In this exercise I search 10 crystals of three elements for an effective hole mass of 2.168 mₑ, within 0.080 mₑ, calculating one candidate at a time with HSE06 in VASP.

Earlier calculations give the band gap for each candidate, as listed here.

| candidate | band gap (eV) |
|---|---|
| Ca2SnO4 (I4/mmm) | 4.6 |
| TiNiGe (half-Heusler) | 0.9 |
| MgSiO3 (R-3) | 8.2 |
| CsZnSb (P-6m2) | 1.1 |
| Sr2CaSe3 (P-3m1) | 3.1 |
| ZnSnAs2 (I-42d) | 0.7 |
| NaGaS2 (I-42d) | 3.8 |
| Hg3PbSe4 (P-43m) | 0.8 |
| SrNiO3 (P6_3mc) | 3.1 |
| TiSi3O8 (P3m1) | 6.1 |

In earlier results for crystals of three elements, the band gap and the effective hole mass mostly rise together: a larger band gap usually means a larger effective hole mass. I let this guide the search. For Hg3PbSe4, the first candidate, I get an effective hole mass of 1.326 mₑ. Since the value is too low, I move to NaGaS2, whose band gap is larger at 3.8 eV. The result is 0.675 mₑ. Against the rule of thumb, NaGaS2 takes me further from the target. The band gap alone does not decide the result, and I go on. I need a higher value, so I go to a crystal with a larger band gap. For MgSiO3, with 8.2 eV, I get 2.126 mₑ. This is the crystal I was looking for, so the search ends after three runs.